Adjustment of thickness of a film with (10-11) faces to set the mean nearest-neighbour distance of Zr3O2 (R-3c)

The mean nearest-neighbour distance of Zr3O2 (R-3c) was to be brought to 2.1818 Å, within 0.0020 Å, by choice of the thickness of a film with (10-11) faces. The runs used SevenNet-l3i5 in SevenNet. No runs were possible between or beyond the listed settings, which were 6.9, 9.2, 11.5 and 13.8 Å.

The first run, at 9.2 Å, gave 2.2052 Å. The value was too high. With only one run, the direction was unknown, so a second run followed at 13.8 Å, giving 2.2263 Å.

The last step had gone the wrong way, so the next run was made on the other side, at 6.9 Å. It gave 2.1814 Å. The value lay within the tolerance, which ended the search.

The following table lists the runs in the order they were made.

```
thickness (Å),mean nearest-neighbour distance (Å)
9.2,2.2052
13.8,2.2263
6.9,2.1814
```